# Finding the right biaxial strain in the (001) plane for a chosen Debye temperature in Na2S (antifluorite)

We look for the biaxial strain in the (001) plane that gives Na2S (antifluorite) a Debye temperature of 357 K, within 1 K. Each run is a PBEsol calculation in Quantum ESPRESSO. Runs were possible at a fixed set of settings only. These were -2, -1, 0, +1 and +2 %.

At 0 %, the calculation gives 362 K.
That is too high. One run does not show which way to go, so we try -1 %. It gives 365 K.
A linear estimate puts the target at roughly +1.7 %. We try +2 %, the nearest setting, and get 357 K.
That meets the target of 357 K, so the search is over.